Which of 8 sheets that contain tellurium has an electron affinity of 3.88 eV, within 0.02 eV? The electron affinity is calculated for one candidate at a time with vdW-DF-cx in SIESTA.

Earlier calculations provide the mean nearest-neighbour distance for all candidates, shown in the table.

| candidate | form | mean nearest-neighbour distance (Å) |
|---|---|---|
| MnBi2Te4 | single layer | 2.994 |
| InTe | single layer | 2.829 |
| GeSnSb4Te8 | single layer | 3.027 |
| MoTeSe | 4 layers | 2.624 |
| GaTe | single layer | 2.577 |
| MoTe2 | single layer | 2.744 |
| Bi2TeSe2 | parallel, Se over Te | 2.970 |
| GeBi2Te4 | single layer | 3.045 |

Earlier results for sheets that contain tellurium show that those with a larger mean nearest-neighbour distance mostly have a larger electron affinity. This guides the choice of the next candidate.

For the first candidate, MoTeSe, the result is 3.74 eV.

The result is below the target. The next candidate, MoTe2, has a larger mean nearest-neighbour distance of 2.744 Å and gives 3.87 eV.

Since the value is within the tolerance, this crystal is the answer, and no further crystals need to be checked.